### A search over the pressure for a target lattice parameter a of Si3Ge2SnC2 (Cm)

The question is this. At which pressure does the lattice parameter a of Si3Ge2SnC2 (Cm) reach 11.2005 Å, within 0.0090 Å? Calculations with r2SCAN in VASP will answer it. Runs are possible at 0, 1.5, 3 and 6 GPa, and at no other setting.

The search starts at 6 GPa, which gives 11.1157 Å.

The current value is too low. We recall that pressure usually shortens the lattice parameters. This points to 1.5 GPa as the next setting, and the calculation gives 11.2496 Å.

The last two runs define a straight line. It meets the target at roughly 3.2 GPa. The closest setting available is 3 GPa, with a result of 11.2029 Å.

This is within the tolerance. No further run is needed.